**Share of Hg replaced by Cd needed for a chosen lattice parameter c in ZnHgS2 (Cm)**

This search uses r2SCAN in VASP to find out at which share of Hg replaced by Cd the lattice parameter c of ZnHgS2 (Cm) comes to 6.4943 Å, within 0.0020 Å. The available settings are limited to 0, 33.3, 66.7 and 100 %.

The search opens with a run at 33.3 %. The result is 6.5289 Å. The value is too high so far. One run is not enough to tell which direction helps, so we try 0 % next, which gives 6.5438 Å.

That step went the wrong way. At 66.7 %, on the other side, the result is 6.5132 Å. Right direction, but still short of the target. The next run is further along, at 100 %, and gives 6.4956 Å. This result is within tolerance, and the search is done.

The table below lists every run described above, in the order in which it was made.

| share replaced (%) | c (Å) |
|---|---|
| 33.3 | 6.5289 |
| 0 | 6.5438 |
| 66.7 | 6.5132 |
| 100 | 6.4956 |